### Memo: substitution energy requirement and candidate selection among phosphorus-doped crystals that contain selenium

Target: a substitution energy of 0.7 eV, within 0.1 eV, among 10 phosphorus-doped crystals that contain selenium. Each candidate is calculated in turn with PBEsol in VASP 6.6.1. From earlier calculations, the change in volume per atom of each candidate is:

```
candidate     crystal structure                                                            defect  change in volume (%)
Zn2TeSe                    P3m1                                         P-doped, cell of 36 atoms                -2.330
Pb2SeS                     R-3m                                         P-doped, cell of 28 atoms                -1.808
MnSe                       R-3m                                         P-doped, cell of 28 atoms                -2.699
Mg2Zn2Se3S                 P3m1                                         P-doped, cell of 32 atoms                 0.530
SnPb3Te3Se               P4/mmm                                         P-doped, cell of 32 atoms                -1.183
Ba2Bi2Se3O2                C2/m                                         P-doped, cell of 27 atoms                -0.942
Cu2GeSe2S                Cmc2_1                                         P-doped, cell of 36 atoms                -0.304
Mg2Zn2Te3Se                  Pm  P-doped, +2% biaxial strain in the (001) plane, cell of 32 atoms                -1.393
Zn2Cd3Se2S3                  Cm                                         P-doped, cell of 30 atoms                 0.019
Bi2Sb2Te3Se3               C2/m                                         P-doped, cell of 30 atoms                -1.055
```

Among phosphorus-doped crystals that contain selenium, a larger change in volume per atom has mostly gone with a higher substitution energy in earlier results, and the search uses this as a guide.

First up is P-doped Pb2SeS, at 1.4 eV.

Next, P-doped MnSe, picked for its smaller change in volume per atom of -2.699 % because the last value was too high. It returns 0.7 eV.

Since this crystal fits, the search stops after two runs.